# Adjusting the lattice parameter a of CrSb (NiAs type) by varying the pressure

For CrSb (NiAs type), the pressure is to be found at which the lattice parameter a comes to 3.779 Å ± 0.008 Å. Each setting is calculated with PBEsol in the unnamed code. Within this protocol, a run can be made at each of 0, 5, 10 and 15 GPa, and at no setting outside this list.

The first run, at 0 GPa, gives 3.945 Å. The present result is too high, and pressure usually shortens the lattice parameters. This points to 10 GPa as the next setting. There the value comes out at 3.831 Å. A linear estimate from the last two points puts the target near 14.6 GPa, so the run is made at 15 GPa, the closest setting available, and gives 3.784 Å. With this the target of 3.779 Å is met within the tolerance, and the search is complete.

The following table gathers the runs described so far, listed in the sequence in which they were performed.

```
pressure (GPa)  a (Å)
0               3.945
10              3.831
15              3.784
```